Calculations with r2SCAN in the unnamed code were used to establish the biaxial strain in the (001) plane at which Ga2O3 (C2/m) attained a strain normal to the plane of −1.1 %, with a tolerance of 0.1 %. The grid of settings comprised -2, -1, +1 and +2 % only.

At −2 %, the initial calculation yielded 1.4 %.

The run so far had given a value that was too high. The next setting, −1 %, was taken on the side indicated because a crystal that is stretched in a plane usually gets thinner across it. It yielded 0.7 %.

The straight line through the previous two runs crossed the target at about +1.6 %. At +2 %, the setting nearest to this, the value was −1.2 %.

This lay close enough to the target of −1.1 %, and the search stopped after three runs.

The table below lists the complete set of runs, ordered as they were carried out.

```
strain (%)  normal strain (%)
−2                        1.4
−1                        0.7
2                        −1.2
```